The search concerned 11 crystals of four elements. A band gap of 4.051 eV, with a tolerance of 0.200 eV, was to be found, and the candidates were calculated one at a time at the PBE0@PBE level with GPAW. The geometries used were obtained from a preceding relaxation with PBE.

For all candidates, the mean atomic mass was known beforehand. The values are given below.

```json
[
  {"candidate": "InAgTeS (I2_12_12_1)", "mean atomic mass (u)": 95.6},
  {"candidate": "MgCd2HgTe4 (Cm)", "mean atomic mass (u)": 120.0},
  {"candidate": "Li2NbPO6 (R3)", "mean atomic mass (u)": 23.4},
  {"candidate": "ZrHfSi2O8 (I-4m2)", "mean atomic mass (u)": 37.8},
  {"candidate": "Na4ZrCO6 (C2)", "mean atomic mass (u)": 24.3},
  {"candidate": "Al3GaIn2Sb6 (Cm)", "mean atomic mass (u)": 92.6},
  {"candidate": "Sr2ZrSnO6 (I4/m)", "mean atomic mass (u)": 48.1},
  {"candidate": "MgZn2CdO4 (Amm2)", "mean atomic mass (u)": 41.4},
  {"candidate": "Al6Sb2AsP3 (C2)", "mean atomic mass (u)": 47.8},
  {"candidate": "YAl2InO6 (Imm2)", "mean atomic mass (u)": 35.4},
  {"candidate": "Ba2SrHf3O9 (P4/mmm)", "mean atomic mass (u)": 69.4}
]
```

The selection is guided by earlier results for crystals of four elements, in which a higher mean atomic mass mostly went with a smaller band gap.

Al3GaIn2Sb6 was calculated first, yielding a band gap of 1.289 eV. A result below the target was obtained, so Sr2ZrSnO6 was selected, having a lower mean atomic mass of 48.1 u. The calculation gave 6.471 eV. A linear estimate from the last two results placed the target at a mean atomic mass of about 68.9 u. The nearest candidate left was Ba2SrHf3O9 (69.4 u), which gave 6.062 eV. The search was stopped after three runs. As follows from the results collected and the rule applied, the wanted crystal should have a mean atomic mass between 69.4 u and 92.6 u. No candidate in this interval remains to be tried. Of the values obtained, 6.062 eV for Ba2SrHf3O9 came closest to 4.051 eV.